Calculations with GPAW 26.7.0 at the PBE+D3(BJ) level are applied to 15 films that contain zinc, one at a time, to find a crystal whose ionisation energy is 6.084 eV within 0.040 eV. The geometries entering these calculations stem from an earlier relaxation with PBEsol.

The band gap of each candidate is known from earlier calculations and is listed in the following table.

\begin{tabular}{lrrr}
\hline
candidate & crystal structure & film & band gap (eV) \\
\hline
ZnO(10-10) & wurtzite & 11.2 Å & 0.9 \\
ZnCdSe2(11-20) & R3m & 10.3 Å & 1.5 \\
Zn3TeSe2(110) & – & 12 Å, Te at the surface & 1.4 \\
MgZn2Te3(11-20) & P3m1 & 8.7 Å & 2.1 \\
ZnSe(110) & – & 12 Å, Se at the surface & 1.8 \\
ZnS(110) & zinc blende & 7.6 Å & 2.6 \\
Zn2TeSe(10-10) & – & 7 Å, Se at the surface & 1.9 \\
Zn3Se2S(100) & Cmc2\_1 & 5.9 Å & 2.6 \\
ZnTe(10-10) & – & 7 Å, Te at the surface & 1.8 \\
ZnBeO2(110) & I-42d & 9.0 Å & 2.8 \\
ZnCdSeS(11-20) & R3m & 10.0 Å & 1.7 \\
Mg3ZnS4(11-20) & P-6m2 & 10.6 Å & 2.2 \\
ZnHgSe2(11-20) & P3m1 & 8.3 Å & 1.3 \\
MgZnTe2(11-20) & P3m1 & 8.8 Å & 2.3 \\
Mg10Zn3Sn2O15(100) & – & 13 Å, Sn at the surface & 0.9 \\
\hline
\end{tabular}

Earlier results for films that contain zinc show that those with a larger band gap mostly have a higher ionisation energy, and this trend guided the choice of candidates.

MgZnTe2(11-20) is taken as the first candidate and yields 5.591 eV. Because the last value is too low, ZnBeO2(110) is chosen next for its larger band gap of 2.8 eV, yielding 6.322 eV. As the result exceeds the target, the search turns to a crystal with a smaller band gap, namely ZnS(110) (2.6 eV), and obtains 6.094 eV. This value matches the target of 6.084 eV within the tolerance, so this crystal is the one sought.